## Determination of the biaxial strain in the (001) plane at which WSi2 (I4/mmm) attains a target density

The question addressed was at which biaxial strain in the (001) plane the density of WSi2 (I4/mmm) attains 10.32 g/cm³, within 0.02 g/cm³. It was answered by PBEsol calculations performed with the unnamed plane-wave code. Only the settings -2.25, -1.5, -0.75 and 0 % can be used for the runs.

Initially, 0 % was used, and 9.95 g/cm³ was obtained.
A value that is too low has been obtained up to this point. Since stretching a crystal usually lowers its density, the setting -0.75 % is selected next, and the result is 10.07 g/cm³.
A linear estimate from the two most recent runs gives about -2.31 %. Since -2.25 % is the nearest available setting, it was used. The result was 10.31 g/cm³.
This lies within the tolerance, and the search is ended.